## The biaxial strain in the (0001) plane at which Si3Ge5 (P3m1) reaches a chosen density

The question was at which biaxial strain in the (0001) plane the density of Si3Ge5 (P3m1) comes to 4.27 g/cm³, within 0.01 g/cm³. I answered it by calculations with Tersoff in LAMMPS 22 Jul 2025. Please keep in mind that the runs are restricted to 0, +0.5, +1 and +1.5 %.

The first run, at 0 %, gave 4.30 g/cm³.

It is known that stretching a crystal usually lowers its density. As the value was too high, the next run used +1 %, and the result was 4.23 g/cm³.

The last two runs, joined by a straight line, suggest about +0.43 %. At +0.5 %, the nearest setting available, the result was 4.27 g/cm³.

As this is within the tolerance, no further runs were needed. The search took three runs in total.

I have collected all of these runs in the following table, in chronological order.

| strain (%) | density (g/cm³) |
|---|---|
| 0 | 4.30 |
| 1 | 4.23 |
| 0.5 | 4.27 |